Tuning the mean nearest-neighbour distance of Ti2AlC (P6_3/mmc) by biaxial strain in the (0001) plane

This section describes a search for the biaxial strain in the (0001) plane that brings the mean nearest-neighbour distance of Ti2AlC (P6_3/mmc) to 2.298 Å, with a tolerance of 0.002 Å. All runs use PBEsol in the unnamed code. Only the settings -1.5, 0, +1.5 and +3 % are available for runs.

At 0 %, a value of 2.285 Å is obtained in the first run. The next setting is +1.5 %, since the value so far is too low and stretching a crystal usually moves its atoms apart. The run with +1.5 % returns 2.299 Å.

The target is thereby met within the tolerance, so no further runs are made. An exact value of 2.298 Å is expected at roughly +1.39 %, as estimated by interpolation between runs.